We sought the crystal among 9 crystals that contain nitrogen whose effective electron mass is 0.400 mₑ, within 0.010 mₑ. The effective electron mass was calculated for one candidate at a time with PBEsol+D3(BJ) in SIESTA 5.4.2. All structures were first relaxed with r2SCAN, a method other than the one used here.

Earlier calculations provide the band gap for every candidate. These values are given in the following table.

| candidate | structure | band gap (eV) |
|---|---|---|
| Al3B5N8 | Cm | 3.2 |
| Al3Ga3In2N8 | Pm | 1.2 |
| ZnGeN2 | Pna2_1 | 2.0 |
| SnH5CI3N2 | Amm2 | 0.7 |
| Si2SnN4 | P2_1/m | 2.3 |
| AlN | zinc blende | 3.2 |
| GaN | zinc blende | 1.8 |
| AlIn3N4 | Pm | 0.5 |
| As3N5 | Imm2 | 1.0 |

The search is guided by a trend seen in earlier results for crystals that contain nitrogen. In these, a larger band gap is mostly accompanied by a larger effective electron mass. For the first candidate, AlIn3N4, the effective electron mass came out as 0.080 mₑ. The value was too low. The next candidate, Al3B5N8, has a larger band gap of 3.2 eV, and it gave 0.402 mₑ. It is therefore the crystal that was looked for. The search required two runs.